## Searching crystals of space group P-4m2 that contain tellurium for a given density

Out of 11 crystals of space group P-4m2 that contain tellurium, which one has a density of 5.2 g/cm³, within 0.1 g/cm³? We calculate density one candidate at a time with PET-OMat-S in UPET.

The table below gives the mean atomic mass for all candidates, known in advance.

```
candidate	mean atomic mass (u)
Zn2TeSe	84.3
AgInTe2	119.5
MgMnTe2	83.6
Zn2TeS	72.6
MgHgTe2	120.0
ZrSnTe4	120.1
In3AgAs2Te2	107.2
MgZn2HgTe4	108.3
Hg4TeSeS2	134.1
NaCdCuTe2	90.8
Hg2TeSe	151.9
```

In crystals of space group P-4m2 that contain tellurium, the trend from earlier results is that the density is mostly higher where the mean atomic mass is higher. We'll let that guide the choice. We begin with Hg4TeSeS2 and get a density of 7.4 g/cm³. The value being too high, the search turns to MgMnTe2, which has a lower mean atomic mass (83.6 u). Its calculated value is 4.2 g/cm³. A linear estimate from the last two runs points to a mean atomic mass of around 99.4 u. So next is In3AgAs2Te2, at 107.2 u, and the result is 5.5 g/cm³. Too high. Next is NaCdCuTe2, whose mean atomic mass is lower at 90.8 u, and it gives 5.2 g/cm³. So this is the crystal we were looking for.